This search determined the biaxial strain in the (100) plane at which the minimum optical phonon frequency of SiGe (Pmma) equalled 96.34 cm⁻¹ within 0.50 cm⁻¹, using PBEsol in GPAW. The available settings were limited to -1.2, 0, +1.2 and +2.4 %, and no runs were made at other values.

The run at +2.4 % came first and gave 99.39 cm⁻¹. At the outermost setting, the first run had returned a value above the target. The search continued on the one remaining side with +1.2 %, which gave 96.57 cm⁻¹. With this value inside the tolerance, the search was complete after two runs.